The aim here is to find the pressure at which the band gap of KYSn2O6 (Amm2) reaches 4.20 eV within 0.03 eV, using GLLB-SC calculations in GPAW. The calculations start from structures that had already been relaxed with r2SCAN. Runs are available at 0, 2.5, 5 and 7.5 GPa and at no other settings, which means the setting in question can only be one of these.

The first run, at 0 GPa, gives 3.58 eV. The first run sat at one end of the available settings, and its value came out too low. That left settings on one side only, so the search moved to 2.5 GPa, which gave 3.81 eV.

A straight line through the last two runs reaches the target at about 6.7 GPa, so the nearest available setting, 7.5 GPa, is taken next and gives 4.21 eV. This satisfies the tolerance, and the search is complete.